To find the pressure that brings the band gap of Na3PS4 (P-42_1c) to 1.98 eV (within 0.01 eV), I ran a series of PBEsol calculations in SIESTA. My runs are limited to 0, 1.5, 3 and 6 GPa, with nothing in between.

My first run was at 0 GPa, which gives 2.06 eV. With the first run placed at one end of the range of settings and its result too high, all remaining candidates lie on a single side. Among them, 1.5 GPa comes next, and it gives 1.98 eV. That meets the target within the tolerance, after two runs.